# Search over share of Pb replaced by Ge for a set Debye temperature of PbSe (rock salt)

The question is which share of Pb replaced by Ge brings the Debye temperature of PbSe (rock salt) to 236.4 K, within 7.0 K. Calculations with PBE in VASP 6.6.1 answer it. Runs are possible only at 0, 25, 50, 75 and 100 %.

Starting at 25 % yields 214.1 K. The result lies below the target. With one point, the trend is unknown. The next run, at 75 %, gives 274.3 K. A straight line through the last two results points to roughly 44 %. The next run uses 50 %, the nearest setting. It yields 239.5 K. This meets the target of 236.4 K within the tolerance. The search stops after three runs.